**Adjusting biaxial strain in the (0001) plane to reach a target mean nearest-neighbour distance for GaIn2BiP2 (P3m1)**

This section determines the biaxial strain in the (0001) plane for which the mean nearest-neighbour distance of GaIn2BiP2 (P3m1) is 2.5074 Å within 0.0005 Å. All runs use PBEsol in VASP. Runs are available at -1.5, -1, -0.5 and 0 % and at no intermediate or further settings.

The run at -1 % is the first and gives 2.5045 Å.

So far the result is too low. From physics, stretching a crystal usually moves its atoms apart. Accordingly, 0 % was run next, and it gave 2.5110 Å.

The straight line through the two most recent results crosses the target at about -0.55 %. At -0.5 %, the nearest setting available, the result is 2.5077 Å.

This is sufficiently close to the target of 2.5074 Å, so the search ends after three runs.

The runs described above are listed in the following table in order of execution.

\begin{tabular}{lr}
\hline
strain (\%) & mean nearest-neighbour distance (Å) \\
\hline
-1 & 2.5045 \\
0 & 2.5110 \\
-0.5 & 2.5077 \\
\hline
\end{tabular}